Calculations with r2SCAN in the unnamed plane-wave code are used to find the shear strain between [001] and [110] at which the band gap of InP (zinc blende) comes to 0.89 eV, to within 0.01 eV. Calculations are available only at 0, +1.8, +3.6 and +5.4 %.

At 0 %, the starting point, the calculation gives 1.03 eV. A value that is too high at the very edge of the range leaves only one direction open. Accordingly, +3.6 % is tried next, with a result of 0.89 eV. This lies within the tolerance, and no further runs are required.